Which pressure gives ZrHfSnO6 (P3m1) the effective electron mass I wanted

Here the goal is an effective electron mass of 0.68 mₑ for ZrHfSnO6 (P3m1), to within 0.01 mₑ, by adjusting the pressure. I did the calculations with PBE in GPAW 26.7.0. Keep in mind that I can only compute at 0, 5, 10 and 15 GPa.

I started at 15 GPa and got 0.82 mₑ. With the first run placed at one end of the range of settings and its result too high, all remaining candidates lie on a single side. Among them, 5 GPa comes next, and it gives 0.72 mₑ. The straight line through the last two results hits the target around 1.0 GPa. The closest setting is 0 GPa, and that gives 0.68 mₑ. That is within the tolerance, so I stopped there.